## Finding a crystal with a target Young's modulus among crystals of space group P422

We want to find, among 11 crystals of space group P422, one with a Young's modulus of 189.08 GPa (within 7.00 GPa). Each candidate is calculated in turn using PET-OMat-S in UPET. Here is the volume per atom for each candidate, taken from earlier calculations:

```json
[
  {"candidate": "NiPtRh2Pb8", "volume per atom (Å³)": 23.16},
  {"candidate": "ZrWS8", "volume per atom (Å³)": 19.03},
  {"candidate": "Nb8GaNi2Si", "volume per atom (Å³)": 16.43},
  {"candidate": "Hf8Al3Ge", "volume per atom (Å³)": 20.09},
  {"candidate": "NbSbTe8", "volume per atom (Å³)": 33.80},
  {"candidate": "ZrWTe8", "volume per atom (Å³)": 30.36},
  {"candidate": "ZrWSe8", "volume per atom (Å³)": 23.05},
  {"candidate": "Zn2Al8NiCu", "volume per atom (Å³)": 15.29},
  {"candidate": "TaWS8", "volume per atom (Å³)": 18.32},
  {"candidate": "Ta8Ni3Pt", "volume per atom (Å³)": 16.18},
  {"candidate": "TiWTe8", "volume per atom (Å³)": 29.08}
]
```

In crystals of space group P422, the volume per atom and Young's modulus have tended to move in opposite directions in earlier results: a larger volume per atom mostly means a lower Young's modulus. That guides the search. I started with ZrWTe8, whose Young's modulus comes out as 41.03 GPa. The value is below the target. A crystal with a smaller volume per atom is needed, so I took Ta8Ni3Pt (volume per atom of 16.18 Å³), and it gives 214.97 GPa. Drawing a straight line through the last two points, the target corresponds to a volume per atom near 18.29 Å³. The nearest remaining crystal is TaWS8 (18.32 Å³), which gives 95.17 GPa. A linear estimate based on the last two results points to a volume per atom of around 16.64 Å³. I took Nb8GaNi2Si, whose volume per atom of 16.43 Å³ is closest, and got 206.86 GPa. So the search stops here without a hit. From what we have computed and the rule we followed, the volume per atom of the wanted crystal should lie between 16.43 Å³ and 18.32 Å³. None of the remaining untried candidates lies there, and the nearest value we found was 206.86 GPa, for Nb8GaNi2Si.